To find the pressure for which the shortest interatomic distance of W (bcc) is 2.739 Å (within 0.001 Å), I ran a series of r2SCAN calculations in the unnamed plane-wave code. Only -2, -1, 0, 0.9, 2.1, 4.5, 9, 15, 22.5 and 30 GPa can be used as settings.

I started at 0 GPa, which gives 2.745 Å. The value so far is too high. Since pressure usually brings the atoms closer together, I moved to 2.1 GPa, which gave 2.739 Å. The value is within the tolerance, so the search was complete after two runs.